We seek the pressure at which Ti2O3 (R-3m) has a density of 2.19 g/cm³, to within 0.04 g/cm³. The density is calculated with PBE using VASP 6.6.1. Consider only 0, 1.5, 3 and 6 GPa, since runs at any other setting are not possible here.

The run at 0 GPa returns 2.03 g/cm³. The current result is too low. It is known that pressure raises the density. The search therefore moves to 3 GPa, which gives 2.38 g/cm³.

The line through the two most recent results meets the target at roughly 1.4 GPa. Rounded to an available setting, this is 1.5 GPa, giving 2.19 g/cm³. This meets the target of 2.19 g/cm³ within the tolerance. The search ends after three runs.